Using Quantum ESPRESSO with PBEsol, we determined which strain along [0001] under uniaxial stress brings the volume per atom of ZnBeS2 (P3m1) to 16.549 Å³, allowing a deviation of 0.020 Å³. Runs are available at -2, -1, 0, +1 and +2 % and at no other settings.

The initial setting of 0 % results in 16.651 Å³. Given that stretching a crystal usually gives it more volume, and that the value found so far is too high, the search continues at -2 %. The result there is 16.476 Å³. The last two values, joined by a straight line, point to about -1.2 %. Since -1 % is the closest available setting, it was used next and gives 16.562 Å³. With the target of 16.549 Å³ now matched within the tolerance, the search ends after three runs.